It is to be determined at which biaxial strain in its plane the minimum direct gap of WTeSe (single layer) is 1.36 eV, with a tolerance of 0.02 eV. WC calculations in FLEUR MaX-R8.1 are used for this. Relaxation of the crystal structures was carried out earlier with PBE. For this question, results can be obtained at 0, +1, +2 and +3 % only.

A first run was made at +3 %, giving 1.05 eV.
The first run was made at an end of the available range, and the value obtained was too low. Only settings on one side therefore remain, and +2 % is used next. A value of 1.14 eV is obtained.
According to a straight line through the last two points, the target lies at about -0.4 %. A run at the nearest setting, 0 %, yielded 1.35 eV.
As the target is reached within the tolerance, the search is stopped. Three runs were made in all.